## Screening crystals that contain cerium for a wanted value of the longitudinal speed of sound

This experiment searches 11 crystals that contain cerium for a longitudinal speed of sound of 4.562 km/s, allowing 0.070 km/s either way. Each candidate is calculated separately with PET-OMat-S, using UPET 0.3.1.

Known values of the mean atomic mass for the candidates are as follows.

```
candidate,structure,mean atomic mass (u)
CeCrRu,Imma,97.7
Ce2AsN,R-3m,92.3
CeAl3NiPd,P6_3/mmc,64.4
LaCeCu4,F-43m,88.9
LaCe2Ir9,R3m,179.1
CePt,CsCl type,167.6
CeFeCoP2,I-4m2,63.4
CeNi2SiGe,I4mm,71.6
CeYZn2Cu2P4,Pc,61.1
CeCuBi,half-Heusler,137.5
CeDyFe2Si2,P4mm,78.4
```

For crystals that contain cerium, earlier results suggest that the mean atomic mass and the longitudinal speed of sound mostly move in opposite directions. Candidates with a higher mean atomic mass are therefore expected to have a lower longitudinal speed of sound.

Starting with CeAl3NiPd, the calculated longitudinal speed of sound is 5.575 km/s.

The value is too high. We move to a higher mean atomic mass and take CeCrRu (97.7 u), which gives 3.993 km/s.

Joining the last two results by a straight line gives a mean atomic mass of roughly 85.7 u for the target. The nearest candidate left is LaCeCu4 (88.9 u), and it gives 3.443 km/s.

LaCeCu4 takes the value further from the target, not closer, which shows that the mean atomic mass is only part of the picture. The search carries on. Since the value is too low, the next crystal should have a lower mean atomic mass. The choice is CeNi2SiGe, at 71.6 u, and it yields 5.045 km/s.

A linear estimate from the last two results places the target near a mean atomic mass of 76.8 u. The closest remaining candidate is CeDyFe2Si2, with 78.4 u, which yields 4.566 km/s.

The result matches the target of 4.562 km/s within the tolerance, and this crystal is the one sought. The search ends after five runs.